This section looks for the biaxial strain in the (001) plane that brings the mean nearest-neighbour distance of CsY2AsC (P4mm) to 2.753 Å within 0.001 Å. Each run is a PBE calculation in VASP. Runs can only be done at the following settings: -1, -0.5, 0, +0.5 and +1 %.

Our starting point is 0 %, with a result of 2.746 Å.

We know that stretching a crystal usually moves its atoms apart. With the current value too low, that points towards +0.5 %, and the run there gives 2.753 Å.

This is within the tolerance of the target, so the search stops here.